The aim is to find which of 9 crystals that contain aluminium has a minimum direct gap of 1.028 eV, to within 0.100 eV. The minimum direct gap is calculated with TPSS in VASP 6.6.1, one candidate at a time. The structures used had previously been relaxed with PBE. The mean atomic mass of each candidate is already known and is listed below.

```
candidate,mean atomic mass (u)
Al3Sb2As (P-4m2),66.6
ScAlN2 (R-3m),25.0
AlIn2Cu3O6 (C2/m),45.3
Al2Ga2InSb5 (Imm2),91.7
AlIn4AsP4 (Cm),68.5
AlGaIn2P4 (R3m),56.3
SrZrAl2O6 (R32),32.9
Al2AsP (R3m),40.0
YAl3O6 (C2/m),26.6
```

The choice is guided by earlier results for crystals that contain aluminium: within that group, those with a higher mean atomic mass mostly show a smaller minimum direct gap.

The search starts with Al2Ga2InSb5, which gives 0.288 eV. The result is below the target, which points to a crystal with a lower mean atomic mass. AlIn4AsP4, whose mean atomic mass is 68.5 u, gives 0.722 eV. The last two results, taken on a straight line, point to a mean atomic mass of about 52.1 u. Of those still untried, AlGaIn2P4 (56.3 u) lies closest, and it gives 0.962 eV. This is the crystal sought, as its value is close enough to 1.028 eV.